Dependence of the minimum direct gap of ScAl3N4 (Pm-3m) on the pressure

For ScAl3N4 (Pm-3m), the pressure is varied until the calculated minimum direct gap equals 2.527 eV within 0.004 eV. All runs use r2SCAN in the unnamed code. Calculations are available only at the settings 0, 4, 8 and 12 GPa.

At 0 GPa, the first calculation yields 2.582 eV. First run: extreme setting, value too high. Only the settings on one side remain, so 8 GPa comes next. Result: 2.529 eV. Since this value is within the tolerance of the target value, no further runs are needed.